Target: a volume per atom of 14.374 Å³ ± 0.040 Å³ for Si2GeC (P3m1). The setting varied is pressure, and each run is a PET-MAD-S 1.6 calculation in UPET. The available settings are limited to 0, 2, 4 and 6 GPa.

The first run, at 0 GPa, gives 15.123 Å³. The current value is too high, and pressure lowers the volume per atom. The search therefore continued with 4 GPa, which produced 14.613 Å³. The last two runs, joined by a straight line, point to about 5.9 GPa. Taking the nearest available setting, 6 GPa, gives 14.385 Å³. The result falls within the tolerance, which completes the search.